**A hunt through crystals that contain indium for a given minimum direct gap**

Candidate by candidate, PBE calculations in Quantum ESPRESSO 7.5 test 11 crystals that contain indium for a minimum direct gap within 0.050 eV of 0.400 eV. The atomic positions and cell shapes are relaxed beforehand with PBE+D3(BJ). The search can draw on the mean atomic mass, known for all candidates and listed below.

| candidate | structure | mean atomic mass (u) |
|---|---|---|
| InSe | P6_3/mmc | 96.9 |
| InS | C2/m | 73.4 |
| InSe | R3m | 96.9 |
| In4Se3S | P3m1 | 91.0 |
| InTe | R3m | 121.2 |
| InTe | P-6m2 | 121.2 |
| In8Te2Se3S3 | P3m1 | 94.2 |
| LiInO2 | P4/nmm | 38.4 |
| TaInCl8 | P2 | 57.9 |
| InSe | C2/m | 96.9 |
| InS | P6_3/mmc | 73.4 |

Earlier results for crystals that contain indium show that those with a higher mean atomic mass mostly have a smaller minimum direct gap. This trend guides the choice of candidates.

First up is InS (P6_3/mmc), yielding 0.816 eV.

Too high. We turn to In4Se3S, whose mean atomic mass is higher at 91.0 u, and obtain 0.402 eV.

This crystal fits the target, and the search finishes after two runs.